Among 13 crystals that contain indium, a crystal with a minimum direct gap of 1.253 eV ± 0.080 eV is sought. Candidates are calculated one by one with LDA in CP2K.

The candidates and their mean nearest-neighbour distance, taken from earlier calculations:

| candidate | structure | mean nearest-neighbour distance (Å) |
|---|---|---|
| AlInCu2O4 | P-3m1 | 1.883 |
| GaIn4BP6 | Cm | 2.313 |
| InS | P-6m2 | 2.504 |
| Al2GaInO6 | Cm | 1.840 |
| Al3InSb4 | Amm2 | 2.657 |
| AlGaIn2P4 | Pmm2 | 2.401 |
| ScInN2 | P3m1 | 2.095 |
| ScInO3 | P6_3/mmc | 2.063 |
| Sc2AlIn3N6 | P2/m | 2.182 |
| Sc2InN3 | P-3m1 | 2.230 |
| Al2InSb3 | I-4m2 | 2.671 |
| AlInAsP | Pmm2 | 2.433 |
| AlGaInAs3 | Imm2 | 2.471 |

The selection uses a trend seen in earlier results for crystals that contain indium: a larger mean nearest-neighbour distance mostly comes with a smaller minimum direct gap.

The first candidate is Al3InSb4. Its minimum direct gap comes out as 0.854 eV. Since the result falls short of the target, the search turns to InS, whose mean nearest-neighbour distance is smaller, at 2.504 Å. Its result is 0.604 eV. Contrary to the rule, InS lies further from the target than the previous candidate, so the mean nearest-neighbour distance does not determine the result alone. Since the result falls short of the target, the search turns to Sc2InN3, whose mean nearest-neighbour distance is smaller, at 2.230 Å. Its result is 2.044 eV. By a linear estimate, the target corresponds to a mean nearest-neighbour distance of roughly 2.381 Å. Of those left, AlGaIn2P4, at 2.401 Å, is the closest and yields 1.254 eV. This crystal satisfies the tolerance for the target value 1.253 eV, which ends the search after four runs.